# Biaxial strain in the (001) plane as a control on the strain normal to the plane of ZrNb3 (Cmmm)

Calculations with PET-OMat-S in UPET 0.3.1 serve to locate the biaxial strain in the (001) plane at which ZrNb3 (Cmmm) reaches a strain normal to the plane of -1.611 %, within 0.300 %. The available settings were limited to -2.4, -1.2, +1.2 and +2.4 %.

A first run is made at +2.4 % and gives -3.090 %. The value so far is too low. Since a crystal that is stretched in a plane usually gets thinner across it, the next setting is +1.2 %, which gives -1.641 %. That result lies close enough to -1.611 %, so no further run is needed.